One candidate at a time, the ionisation energy of 12 films that contain oxygen is calculated with PBE in the unnamed plane-wave code until one comes to 4.1 eV within 0.1 eV. For each candidate, the mean nearest-neighbour distance from earlier calculations is as follows.

```
candidate	crystal structure	film	mean nearest-neighbour distance (Å)
WPbO4(001)	I4_1/a	6.1 Å	1.917
GaCuO2(10-10)	P6_3/mmc	10.5 Å	1.892
NaLaSeO(11-20)	R3m	12.0 Å	2.460
MgCd2O3(11-20)	P3m1	7.0 Å	2.038
V2Tl4O7(10-10)	P-3m1	15.8 Å	1.998
LaAgO2(11-20)	P6_3/mmc	9.6 Å	2.116
GeO2(001)	C2/m	19.2 Å	1.819
TiNiO3(0001)	R-3	9.2 Å	1.871
Li2GeO3(100)	Cmc2_1	4.8 Å	1.803
MgGeO3(001)	C2/m	5.7 Å	1.802
Al2O3(001)	C2/m	11.0 Å	1.778
HfSnO4(010)	Cmmm	13.8 Å	2.036
```

Earlier results for films that contain oxygen show that those with a larger mean nearest-neighbour distance mostly have a lower ionisation energy, which guides the choice.

A first calculation, for V2Tl4O7(10-10), gives 5.7 eV. Above target. Next is NaLaSeO(11-20), whose mean nearest-neighbour distance is larger, at 2.460 Å. It returns 4.1 eV. The result is close enough to the target, and the search among crystals stops here.